The aim is to find the biaxial strain in the (001) plane at which Ta2Nb3N5 (Cm) has an in-plane stress of −12.03 GPa, within 2.00 GPa. The in-plane stress is calculated with PBE in VASP 6.6.1. Only the settings -2, -1, +1 and +2 % are accessible to the calculations.

The search starts at +1 %, which gives 6.72 GPa. −1 % is chosen next because the value so far is too high and more stretching needs more tensile stress. It gives −7.19 GPa. The last two runs define a straight line that meets the target at about −1.7 %. At −2 %, the nearest setting available, the result is −14.99 GPa. Final state of the search: no setting within the tolerance. The results for the neighbouring settings −2 % and −1 % enclose −12.03 GPa. Of the two, −2 % comes closest, at −14.99 GPa. The straight-line estimate for reaching the target is about −1.6 %.